This search concerns WMoSe3S (P3m1): which biaxial strain in the (0001) plane brings its density to 7.60 g/cm³, within 0.03 g/cm³? Each run is a calculation with PET-OMat-S+D3(BJ) in UPET. Runs can be carried out at the following settings only: -3, -1.5, 0, +1.5 and +3 %.

The initial run at +3 % gives a value of 7.54 g/cm³. The value obtained is too low. Physically, stretching a crystal usually lowers its density. The search accordingly proceeds to +1.5 %, with a result of 7.71 g/cm³. Since +1.5 % and +3 % are neighbours among the available settings and bracket the target of 7.60 g/cm³ without either meeting the tolerance, no suitable setting exists. The better of the pair is +3 %, which gives 7.54 g/cm³. A linear fit between the two results puts the crossing at about +2.5 %.